At which share of Ge replaced by Si does the volume per atom of TiCoGe (P31m) come to 13.535 Å³, within 0.040 Å³? We answer this with PET-OMat-S calculations in UPET. Runs are possible only at 0, 33.3, 66.7 and 100 %.

The first result, at 100 %, is 12.971 Å³. Result of the first run: too low, at the end of the range of settings. The search therefore continues on the one remaining side, with 33.3 %, which gives 13.520 Å³. This is within tolerance of the target, so the search ends.